The task is to find the strain along [100] under uniaxial stress at which Na2HgO2 (I4/mmm) has a volume per atom of 15.322 Å³, within 0.008 Å³, using PBEsol in VASP. Calculations are available only at the following settings: -1.5, -1, -0.5 and 0 %.

The search begins at 0 %, with a result of 15.428 Å³. The result is too high, and because stretching a crystal usually gives it more volume, the next setting is −0.5 %. It yields 15.376 Å³. A straight line through the last two runs reaches the target at about −1.02 %. The nearest available setting, −1 %, gives 15.324 Å³. This is within the tolerance, which ends the search after three runs.